**Searching among crystals of four elements for a given shear modulus**

The problem is to find which of 13 crystals of four elements has a shear modulus of 11.8 GPa, within 1.0 GPa. The shear modulus is calculated with PET-MAD-S 1.6 in UPET, for one candidate at a time. Earlier work has established the mean nearest-neighbour distance of all candidates. The values are as follows.

| candidate | mean nearest-neighbour distance (Å) |
|---|---|
| Mg5HgTe3S3 (P3m1) | 2.5827 |
| In8SbAsP6 (Cm) | 2.5726 |
| GaIn3SbP3 (R3m) | 2.4991 |
| Cs4Hg2TeS3 (Pm) | 2.8607 |
| Al2In3As2P3 (Cm) | 2.4423 |
| MgHgTeSe (P3m1) | 2.6678 |
| AlB2Sb3P6 (P31m) | 2.2142 |
| GaTlAg2O4 (P-3m1) | 2.0911 |
| Ca4Si6BC (R3) | 2.3132 |
| AlCuSeS (Pmm2) | 2.3102 |
| Hf2TiNbC4 (C2/m) | 2.2367 |
| BeCuSn2As4 (I-4) | 2.3740 |
| BeCdSeS (Pmm2) | 2.2885 |

For crystals of four elements, earlier results indicate that the shear modulus is mostly lower where the mean nearest-neighbour distance is larger. The choice of candidate is guided accordingly.

The first calculation, for In8SbAsP6, yields a shear modulus of 27.7 GPa. Since the value is too high, the next candidate should have a larger mean nearest-neighbour distance. We choose MgHgTeSe (2.6678 Å), which gives 11.6 GPa. This crystal is therefore the one sought, and the search ends here.